A wanted net spin moment per atom sought among crystals that contain platinum

Which of 10 crystals that contain platinum has a net spin moment per atom of 1.18 μB, within 0.04 μB, is determined with BEEF-vdW in VASP 6.6.1, the net spin moment per atom being calculated for one candidate at a time.

Earlier calculations give the following values of the volume per atom for the candidates.

| candidate | volume per atom (Å³) |
|---|---|
| CoPt3 (Cu3Au type) | 14.916 |
| Al7CoNi4Pt2 (Pm) | 12.902 |
| Fe2CoPt5 (I4/mmm) | 14.625 |
| Al7Co5Pt2 (P2/m) | 12.632 |
| Al7Co4NiPt2 (Pm) | 12.726 |
| Fe2PdPt5 (I4/mmm) | 15.159 |
| Fe2NiPt5 (I4/mmm) | 14.640 |
| Ni2Pt (CdI2 type) | 13.034 |
| FeCoPtMo (P4/nmm) | 13.665 |
| MnFe2Pt5 (I4/mmm) | 14.998 |

The choice is guided by earlier results for crystals that contain platinum, in which those with a larger volume per atom mostly have a larger net spin moment per atom.

The first candidate is Al7Co4NiPt2, for which a net spin moment per atom of 0.20 μB is obtained. Too low a value is obtained, so the search moves to a larger volume per atom. For Fe2NiPt5, with 14.640 Å³, the result is 1.15 μB. The target is met by this crystal, so no further candidates are examined.